## A screen of crystals of space group Pca2_1 for a chosen minimum optical phonon frequency

The goal is a minimum optical phonon frequency of 122.0 cm⁻¹, within 3.0 cm⁻¹, among 9 crystals of space group Pca2_1. Each candidate is calculated in turn, using PBEsol in VASP.

The table below lists the volume per atom for each candidate, as known from earlier calculations.

| candidate | volume per atom (Å³) |
|---|---|
| HfSe2 | 22.1 |
| IrSbSe | 19.7 |
| IrSbS | 18.3 |
| ZrSe2 | 22.5 |
| HfS2 | 19.0 |
| ZrS2 | 19.4 |
| ZrO2 | 11.2 |
| HfO2 | 10.9 |
| IrSbTe | 21.9 |

Guiding the search is a trend seen earlier in crystals of space group Pca2_1, whose members with a larger volume per atom mostly show a lower minimum optical phonon frequency.

For IrSbTe, the first candidate, the result is 90.5 cm⁻¹.

The value lies below the target. Next is IrSbS, whose volume per atom of 18.3 Å³ is smaller, and it gives 106.8 cm⁻¹.

Too low. Moving to a smaller volume per atom, we try ZrO2 (11.2 Å³) and get 124.1 cm⁻¹.

That matches the target of 122.0 cm⁻¹, and the search among crystals stops here.